### Transverse strain of Nb2CN (Pmmn) as a function of strain along [001] under uniaxial stress

At which strain along [001] under uniaxial stress does the transverse strain of Nb2CN (Pmmn) reach 0.28 %, within 0.06 %? Calculations with PBEsol in VASP answer this. The data set covers -2, -1, +1 and +2 % and no other settings.

Run 1 is at +1 %. The result is -0.27 %. The current value is too low. The next setting is -2 %, because a crystal that is stretched in one direction usually shrinks across it. The result is 0.58 %.

By a straight line through the last two points, the target lies at about -0.9 %. Nearest setting: -1 %. Result: 0.29 %. That is within the tolerance. In total the search took three runs.

Each run described above appears in the table below, in order.

<table>
<tr><th>strain (%)</th><th>transverse strain (%)</th></tr>
<tr><td>1</td><td>-0.27</td></tr>
<tr><td>-2</td><td>0.58</td></tr>
<tr><td>-1</td><td>0.29</td></tr>
</table>